Calculations with SevenNet-0 in SevenNet 0.13.0 are run on 12 crystals of space group I4/m in turn. The aim is a maximum zone-centre phonon frequency without LO shift of 172.22 cm⁻¹. The tolerance is 20.00 cm⁻¹.

The table below gives the known mean nearest-neighbour distance of each candidate. The values are taken from earlier calculations.

```
candidate  mean nearest-neighbour distance (Å)
Ni2CuPt12                               2.7019
Na4TaO4                                 2.1129
RuGePb2O6                               2.0805
FeNi2Pt12                               2.7067
Ca2CoReO6                               2.0262
Ca2TiRuO6                               2.0612
Ca2ZrHfO6                               2.1590
Zr4HfS10                                2.7019
Sr2HfNbO6                               2.1810
Sr2TiPbO6                               2.1275
HfTi4N4                                 2.0809
Sr2TaSbO6                               2.1571
```

In earlier results for crystals of space group I4/m, the mean nearest-neighbour distance and the maximum zone-centre phonon frequency without LO shift mostly move in opposite directions. Candidates with a larger mean nearest-neighbour distance are therefore expected to have a lower maximum zone-centre phonon frequency without LO shift. This guides the choice.

1. Candidate one is Ca2CoReO6. It yields 717.33 cm⁻¹.
2. This result is too high. The next candidate therefore has a larger mean nearest-neighbour distance. It is Zr4HfS10, with a mean nearest-neighbour distance of 2.7019 Å. Its result is 312.72 cm⁻¹.
3. The value is too high. FeNi2Pt12 is calculated next, because its mean nearest-neighbour distance of 2.7067 Å is larger. The result is 161.71 cm⁻¹.

This is the crystal the search was looking for. It was found after three runs.